The question is which biaxial strain in the (110) plane gives ScHfFe4 (F-43m) an in-plane stress of −5.132 GPa, to within 0.900 GPa, and it is answered by PBEsol calculations in VASP. Here the available settings are -3, -1.5, +1.5 and +3 %, and results exist for no others.

Starting at +3 %, the result is 7.898 GPa. As the value we have is too high, we use the fact that more stretching needs more tensile stress to decide where to go next. This points to −1.5 %, for which the calculation gives −4.686 GPa. With this result inside the tolerance, the search is finished.